Our task is to locate the pressure that brings the change in volume per atom of NaN3 (C2/m) to -12.48 %, within 0.60 %, by means of PET-OMat-S calculations in UPET. The admissible settings for a run are 1.5, 3, 4.5 and 6 GPa. No other values can be treated.

The calculation at 1.5 GPa, our starting point, gives -7.05 %. The first run was made at the extreme setting, and the value obtained is too high. Only settings on one side remain, so 3 GPa is taken next. It gives -12.27 %. This agrees with the target within the tolerance, and the search concludes.